At which biaxial strain in the (0001) plane does the density of Ti2CN (R-3m) reach 4.920 g/cm³, within 0.010 g/cm³? We answer this with PBE calculations in GPAW. Our setup supports runs at 0, +1, +2 and +3 % only.

A first run at 0 % returns 5.108 g/cm³. The value so far is too high. Since stretching a crystal usually lowers its density, the search moves to +1 %, which gives 5.034 g/cm³. A straight line through the last two runs reaches the target at about +2.5 %. The nearest available setting is +3 %, which gives 4.892 g/cm³. The next run goes to +2 %, inside the interval from +1 % to +3 % that contains the target. It returns 4.962 g/cm³. Between +2 % and +3 % there is no further setting, and the target of 4.920 g/cm³ sits between their results. Neither is within the tolerance. The search reports +3 % as the closest, at 4.892 g/cm³, and estimates by a straight line that the target lies near +2.6 %.